# Search over pressure for a wanted density in NaMo2O4 (I4_1/amd)

At which pressure does the density of NaMo2O4 (I4_1/amd) reach 5.746 g/cm³, within 0.030 g/cm³? Answered by PBE calculations in CP2K 2026.2. Settings other than 0, 3, 6 and 9 GPa cannot be run.

First run at 0 GPa: 5.559 g/cm³.

Because pressure raises the density and the current value is too low, 3 GPa is tried next. It gives 5.738 g/cm³. The target of 5.746 g/cm³ is met within tolerance, so the search stops here.